Problem: find the biaxial strain in the (010) plane for which the volume per atom of Eu2MgO3 (Immm) equals 13.88 Å³ within a tolerance of 0.03 Å³. Calculations use MACE-MPA-0 in MACE 0.3.16. Consider only -2.4, -1.6, -0.8 and 0 %, since runs at any other setting are not possible here.

A first calculation at 0 % gives 14.27 Å³. With the value too high, the next setting is chosen on the side indicated by the fact that stretching a crystal usually gives it more volume. This is −0.8 %, and the result is 14.12 Å³. Drawing a straight line through the last two results puts the target near −2.08 %. The closest setting available is −2.4 %. It gives 13.82 Å³. The results at −2.4 % and −0.8 % bracket the target. A run at −1.6 % follows and gives 13.97 Å³. No available setting meets the tolerance. The target 13.88 Å³ falls between the results for −2.4 % and −1.6 %, which are adjacent settings. The closest result is 13.82 Å³, at −2.4 %. A straight line between the two results gives about −2.08 % for the target.